PdPtGe2 (P2_1/m): uniaxial stress against strain along [010] under uniaxial stress

Runs with PBEsol in GPAW are used to find the strain along [010] under uniaxial stress at which PdPtGe2 (P2_1/m) reaches a uniaxial stress of −2.0 GPa. A deviation of up to 0.2 GPa is accepted. The settings available for runs are -3, -1.5, +1.5 and +3 %, and no others.

A run at −3 % comes first. It gives −2.4 GPa. So far the result is too low. Since more stretching needs more tensile stress, the next run uses −1.5 %. The result is −1.4 GPa. Between −3 % and −1.5 % the result passes the target of −2.0 GPa. Still, neither setting comes within the tolerance. We report −3 %, with −2.4 GPa, as the closest. The target would be reached at about −2.4 % on a straight line between them.